**A crystal of the required band gap among crystals that contain germanium**

The target was a band gap of 0.28 eV, with a tolerance of 0.04 eV, and the candidates were 12 crystals that contain germanium. Each run used rVV10 in Quantum ESPRESSO and covered a single candidate. Earlier calculations had given the formation energy for every candidate. These values are collected in the following table.

```
candidate      structure  formation energy (eV/atom)
GeBi2Se4             R3m                      -0.323
PtGeSe2S2           P2/m                      -0.371
GeSb2Te2Se2         R-3m                      -0.058
In3GeSbS7           P3m1                      -0.542
Ga2GeTe2Se2         R-3m                      -0.093
GeTe         zinc blende                       0.163
GeSnSe2           Pmc2_1                      -0.369
GaGe2SbTe5          P3m1                      -0.110
ScGeSnSbTe5         P3m1                      -0.432
Ge2SeS            P2_1/m                      -0.344
GeS            NiAs type                      -0.294
Sc2Ge2SeS4          P3m1                      -1.210
```

Earlier data on crystals that contain germanium showed a higher formation energy mostly paired with a smaller band gap. The next candidate was chosen with this in mind.

The search started with Ge2SeS. Its band gap was 1.11 eV. The last value exceeded the target, so GeTe, with its higher formation energy of 0.163 eV/atom, was calculated next, giving 0.00 eV. Treating the last two results as lying on a straight line suggested a formation energy of about 0.035 eV/atom, so GeSb2Te2Se2, with -0.058 eV/atom, was calculated next, yielding 0.00 eV. The value lay below the target, so the search moved to a lower formation energy. For GeS, with -0.294 eV/atom, the calculation gave 0.00 eV. Since the value was below the target, the search moved to a lower formation energy with GeBi2Se4, at -0.323 eV/atom, which gave 0.25 eV. The value was close enough to 0.28 eV, and the search stopped with this crystal.